Screening of crystals of three elements for a target band gap

The task is to identify which of 9 crystals of three elements has a band gap of 0.94 eV within 0.04 eV. Candidates are calculated one after another with r2SCAN, using the unnamed plane-wave code.

The formation energy of each candidate, known from earlier calculations, is listed in the following table.

| candidate | structure | formation energy (eV/atom) |
|---|---|---|
| LiCuS | P6_3/mmc | -0.809 |
| SrCd2Sb2 | P-3m1 | -0.652 |
| CaHfN2 | I4_1/amd | -1.705 |
| NbAuN2 | R-3m | -0.477 |
| Ti3WC4 | I4/mmm | -0.853 |
| Mo2SiGe | P2_1 | -0.195 |
| Ca3Mg3N4 | P2/m | -0.823 |
| Mg2SnSe3 | Immm | -1.046 |
| Fe2RuSn | F-43m | 0.030 |

The choice of the next candidate was guided by earlier results for crystals of three elements, according to which the band gap mostly falls as the formation energy rises.

The first candidate is SrCd2Sb2, for which a band gap of 0.35 eV is obtained. Since the value is too low, the search moves to a lower formation energy. For Mg2SnSe3, with -1.046 eV/atom, 0.96 eV is obtained. This is within the tolerance of the target, 0.94 eV, and this crystal is therefore identified as the one sought. The search ended after two runs.